Which of these 10 crystals of space group F-43m has a volume per atom of 13.619 Å³, within 0.200 Å³? I calculate the volume per atom one candidate at a time, with r2SCAN in VASP.

Each candidate with its known mean atomic mass:

| candidate | mean atomic mass (u) |
|---|---|
| Mg4SiSnO8 | 26.6 |
| BaNaZrBiO6 | 55.7 |
| HfVMnOs | 118.7 |
| Zn4SiSnO8 | 38.3 |
| SiCO4 | 17.3 |
| Ag2AuSn | 132.9 |
| TiZnGaIr | 93.8 |
| TiInFeCo | 69.4 |
| Mn2CoGe | 60.4 |
| NaHfNbPbO6 | 59.8 |

Earlier results for crystals of space group F-43m show that those with a higher mean atomic mass mostly have a larger volume per atom. I use this to choose candidates.

Starting with HfVMnOs: 14.508 Å³. That is above the target. Next is TiZnGaIr, with a lower mean atomic mass of 93.8 u. Result: 14.390 Å³. Too high. Moving to a lower mean atomic mass, the next choice is TiInFeCo (69.4 u), which yields 13.577 Å³. So this is the one, and I stop here.